For MgGeO3 (I4/mcm), we look for the pressure that brings the volume per atom to 9.64 Å³, within 0.02 Å³. The runs are done with rigid-ion Morse in LAMMPS 22 Jul 2025. Runs can only be done at 0, 2.5, 5, 7.5 and 10 GPa. Nothing in between is available.

At 7.5 GPa, the first calculation yields 9.45 Å³. We know that pressure lowers the volume per atom. With the value so far too low, the next setting to try is 5 GPa. It gives 9.55 Å³. A straight line through the last two runs reaches the target at about 2.8 GPa. The nearest available setting is 2.5 GPa, which gives 9.65 Å³. The target of 9.64 Å³ is met within the tolerance, and the search finishes after three runs.